Which of 12 crystals that contain zinc has a transverse speed of sound of 1.79 km/s, within 0.04 km/s? The transverse speed of sound is calculated with PBEsol in VASP 6.6.1, one candidate at a time.

Previous calculations supply the volume per atom for all candidates. They are collected in the following table.

```
candidate           volume per atom (Å³)
Y3Zn2Au (P4/mmm)                  21.915
Zn3CuO4 (Pm-3m)                    9.603
Zn3CdSe4 (P-43m)                  23.823
Zn2HgTe2Se (I-4m2)                28.056
MgZnSe2 (R3m)                     24.235
Zn4TeSe2S (P-42m)                 22.893
CaZn5 (P6/mmm)                    16.806
CaZnO2 (C2/m)                     11.737
Mg2ZnCdSe4 (R-3m)                 20.373
NaZn2TlF6 (Pmm2)                  13.403
Zn3CdS4 (Cm)                      20.590
Zn2Ni6C (Fm-3m)                   10.418
```

Guide for the search: in earlier results for crystals that contain zinc, a larger volume per atom mostly came with a lower transverse speed of sound.

Starting with Zn3CuO4, the transverse speed of sound comes out as 3.02 km/s. Too high, so we move to a larger volume per atom. For MgZnSe2, with 24.235 Å³, the result is 2.16 km/s. This is too high, so the next candidate has a larger volume per atom: Zn2HgTe2Se, at 28.056 Å³. It gives 1.77 km/s. The match is within the tolerance, so the search over crystals is complete.